The task is to find which of 16 films that contain fluorine has an electron affinity of 0.839 eV, within 0.200 eV. Single-candidate runs with LDA in Quantum ESPRESSO 7.5 are used. The band gap of each candidate, known from earlier calculations, is listed below.

```
candidate         crystal structure                    film  band gap (eV)
LiF(001)                  rock salt                   5.9 Å          7.149
CaHfO2F2(11-20)                 R3m                   3.7 Å          4.649
RbKF2(001)                        –  11 Å, K at the surface          5.391
NaYF4(11-20)                      –   8 Å, Y at the surface          6.112
Zn3Hg3H2F10(100)                  –  10 Å, H at the surface          0.248
ZnHgF4(100)                    Cmmm                  10.5 Å          1.290
Cs2ZrF6(10-10)                P-3m1                   5.4 Å          6.624
Na2YScF8(11-20)                   –  8 Å, Sc at the surface          6.435
RbLaF4(11-20)                  R-3m                   6.2 Å          5.722
CaF2(111)                  fluorite                   9.2 Å          6.878
PbClF(100)                   P4/nmm                   6.0 Å          3.086
Sr2CaF6(11-20)                P-3m1                   3.9 Å          6.018
PbF2(111)                  fluorite                  17.0 Å          4.054
NaF(001)                  rock salt                   4.5 Å          5.839
Na2YTlF8(11-20)                   –  8 Å, Tl at the surface          3.454
Cs2NaScF6(110)                Fm-3m                   9.1 Å          6.019
```

The selection uses a trend seen in earlier results for films that contain fluorine: a larger band gap mostly comes with a smaller electron affinity.

First, Zn3Hg3H2F10(100) is calculated, giving 5.665 eV. Too high. Moving to a larger band gap, RbLaF4(11-20) (5.722 eV) is calculated next and gives 1.403 eV. By a linear estimate, the target corresponds to a band gap of roughly 6.446 eV. Of those left, Na2YScF8(11-20), at 6.435 eV, is the closest and yields 2.065 eV. The result for Na2YScF8(11-20) moved away from the target, against the rule of thumb. The band gap is therefore not all that counts. The search continues. Since the result exceeds the target, the search turns to LiF(001), whose band gap is larger, at 7.149 eV. Its result is 0.869 eV. With a deviation from 0.839 eV inside the tolerance, this crystal is the one sought.